## Biaxial strain in the (0001) plane as a control parameter for the volume per atom of CdHgS2 (P3m1)

Calculations at the PBEsol level with VASP were used to find the biaxial strain in the (0001) plane for which the volume per atom of CdHgS2 (P3m1) equals 25.8 Å³ to within 0.1 Å³. The search is limited to the values -1.2, 0, +1.2 and +2.4 %, at which calculations can be performed.

A value of 24.8 Å³ resulted from the initial run at -1.2 %.

The value obtained so far was too low. Since stretching a crystal usually gives it more volume, the search moved to 0 %, which gave 25.2 Å³.

The direction of the last step was correct, but a larger change was needed. At +2.4 %, a value of 25.8 Å³ was found.

The target is thus reached at +2.4 %, with 25.8 Å³, after three runs in total.